The question is what pressure brings the mean nearest-neighbour distance of ScB2 (P6/mmm) to 2.0046 Å, give or take 0.0030 Å. It is settled by LDA calculations in GPAW. Calculations are limited to 0, 5, 10, 15 and 20 GPa.

At 0 GPa, the first calculation gives 2.0213 Å. 10 GPa is tried next because the value so far is too high and pressure usually brings the atoms closer together. The result is 1.9932 Å. A straight line through the two latest points meets the target at roughly 5.9 GPa. Next is 5 GPa, the nearest available, giving 2.0066 Å. This is close enough, and the search ends.

The runs so far, listed in the order in which they were carried out.

| pressure (GPa) | mean nearest-neighbour distance (Å) |
|---|---|
| 0 | 2.0213 |
| 10 | 1.9932 |
| 5 | 2.0066 |